## Finding a suitable band gap among crystals of space group I-4

Which of 15 crystals of space group I-4 has a band gap of 4.491 eV, to within 0.060 eV? We calculate the band gap for one candidate at a time, using WC in SIESTA. Before these calculations, the crystal structures were relaxed with a different method, r2SCAN.

The following table gives the mean atomic mass of each candidate. These values are already known.

```
candidate	mean atomic mass (u)
GaIn4As5	90
Cu2AgAsS4	55
Ga2HgSe4	94
CuAgHgPbS4	88
AlAsO4	28
ZnCu2GeSe4	73
AlGaIn2N4	48
MgZnSn2As4	78
AlIn2AsN4	48
ZrCuAgHgS4	74
CuAg2AsS4	60
AlIn2BN4	40
ZnAu2GeTe4	130
CuAgHgSnS4	77
YAlIn2N4	50
```

Among crystals of space group I-4, a higher mean atomic mass has mostly gone with a smaller band gap in earlier results, and this helps us decide what to try next.

The first candidate is ZrCuAgHgS4. Its band gap comes out as 0.745 eV. The result is below the target, so the next candidate should have a lower mean atomic mass. We choose AlAsO4, with 28 u, and get 4.520 eV. That is close enough to the target of 4.491 eV, so the search ends with this crystal.